We search 12 films that contain gallium for a band gap of 0.796 eV, within 0.040 eV. Each candidate needs its own calculation. These use PBEsol in the unnamed code.

The mean nearest-neighbour distance of each candidate was calculated earlier. The next table gives these values.

\begin{tabular}{lrrr}
\hline
candidate & crystal structure & film & mean nearest-neighbour distance (Å) \\
\hline
Al4GaAsP4(11-20) & R3m & 5.8 Å & 2.3510 \\
Ga5Pt6Ge(110) & – & 10 Å, Ge at the surface & 2.5218 \\
EuAl2GaAs(11-20) & P3m1 & 4.2 Å & 2.6162 \\
Al2GaIn2As5(11-20) & R3m & 8.3 Å & 2.4910 \\
Ga3InSbAs3(010) & Cm & 8.3 Å & 2.4901 \\
AlGaIn2As4(010) & Cm & 4.2 Å & 2.4539 \\
CaGa2(10-10) & – & 8 Å, Ga at the surface & 2.8121 \\
Zn5Ga5Cu3Ag2Ir5(100) & – & 10 Å, Ag at the surface & 2.5786 \\
Ga2AsN(11-20) & P3m1 & 5.4 Å & 2.0924 \\
AlGa5Pt6(110) & – & 10 Å, Al at the surface & 2.5116 \\
GaAlP2(11-20) & R3m & 11.6 Å & 2.3395 \\
Ga5SbAs2P2(100) & Imm2 & 4.0 Å & 2.3618 \\
\hline
\end{tabular}

We know something about films that contain gallium from earlier results. When their mean nearest-neighbour distance rises, their band gap mostly falls. So a candidate with a larger mean nearest-neighbour distance likely has a smaller band gap. The first calculation is for Zn5Ga5Cu3Ag2Ir5(100). It gives 0.000 eV. We are below the target. Next is GaAlP2(11-20), with a smaller mean nearest-neighbour distance of 2.3395 Å. Its result is 1.074 eV. By a straight line through the last two results, we need a mean nearest-neighbour distance of about 2.4014 Å. Ga5SbAs2P2(100) has 2.3618 Å, the nearest value left. Its result is 0.817 eV. This crystal meets the tolerance. The search ends after three runs.